Which of 14 crystals that contain tungsten has a mean nearest-neighbour distance of 1.85 Å, within 0.03 Å? We calculate the mean nearest-neighbour distance one candidate at a time with vdW-DF-cx in SIESTA.

Here are the candidates with their known mean atomic masses:

```
candidate  structure  mean atomic mass (u)
ReW3S8         P-6m2                  82.9
HfVW2S8         Pmm2                  71.1
TiWS4             Cm                  60.0
TaW3TeS7          Cm                  90.4
WMoSe6          Amm2                  94.2
HfW2GeO8        Immm                  62.2
PtWS4           P2/m                  84.5
WSe2        P6_3/mmc                 113.9
WSeS           P-6m2                  98.3
WTe2             R3m                 146.3
TiWO5           I4mm                  44.5
VW2MoS8         Pmm2                  64.3
HfWO5           I4mm                  63.2
Ta2Co9W          R3m                  89.7
```

The choice is guided by earlier results for crystals that contain tungsten, where a higher mean atomic mass mostly went along with a larger mean nearest-neighbour distance. The calculation for HfW2GeO8, our first candidate, gives a mean nearest-neighbour distance of 1.96 Å. The last value is too high. A lower mean atomic mass points to TiWO5, at 44.5 u, which gives 1.85 Å. That matches the target within the tolerance. This crystal is the one we were looking for.